### Finding the biaxial strain in the (0001) plane that gives Ta3SiC2 (P6_3/mmc) a chosen mean nearest-neighbour distance

We look for the biaxial strain in the (0001) plane at which Ta3SiC2 (P6_3/mmc) has a mean nearest-neighbour distance of 2.280 Å. A result within 0.001 Å of this counts as a match. All runs use r2SCAN in VASP. Only the following settings are open to us for calculations: -1.5, -1, -0.5 and 0 %. Any answer must come from one of these.

The first run, at -1 %, gives 2.277 Å. The value so far is too low. We know that stretching a crystal usually moves its atoms apart, so the next setting should lie on the side this points to. We try 0 %, which gives 2.282 Å.

A linear estimate from the last two runs puts the target at about -0.40 %. The nearest setting we can use is -0.5 %, which gives 2.280 Å. This is close enough to the target of 2.280 Å, so the search ends after three runs.